### Dependence of the volume per atom of SiO2 (P6_222) on biaxial strain in the (0001) plane

Target: volume per atom of SiO2 (P6_222) equal to 14.05 Å³ (tolerance 0.02 Å³). Varied: biaxial strain in the (0001) plane. Method: PBE+D3(BJ), SIESTA. No runs are provided outside the set -2, -1, 0, +1 and +2 %.

Starting value: 13.61 Å³ at -2 %. Value so far: too low. Physically, stretching a crystal usually gives it more volume. The search therefore moves to -1 %, with the result 13.74 Å³. Fitting a straight line to the last two results puts the target near +1.4 %. The run at +1 %, the closest available setting, gives 13.95 Å³. A straight line through the last two runs reaches the target at about +2.0 %. The nearest available setting is +2 %, which gives 14.05 Å³. The result matches 14.05 Å³ within the tolerance. The search ends after four runs.